**In2AsP (R3m): finding the biaxial strain in the (0001) plane that gives the wanted minimum direct gap**

For In2AsP (R3m), which biaxial strain in the (0001) plane gives a minimum direct gap of 0.591 eV? A result within 0.002 eV counts. We find out with r2SCAN in VASP. We did not relax the structures with the same method. That step was done with PBEsol. Pick from -2, -1, 0, +1 and +2 %. Those are the only settings we can run.

The first run, at 0 %, gives 0.564 eV. We are below the target, but one run gives no direction. The second run, at +1 %, gives 0.505 eV. That step went the wrong way. So the next run is at −1 %, on the other side. It gives 0.592 eV. Good, that is within the tolerance. No more runs are needed.

The table below lists all of these runs, in the order they were made.

| strain (%) | minimum direct gap (eV) |
|---|---|
| 0 | 0.564 |
| 1 | 0.505 |
| −1 | 0.592 |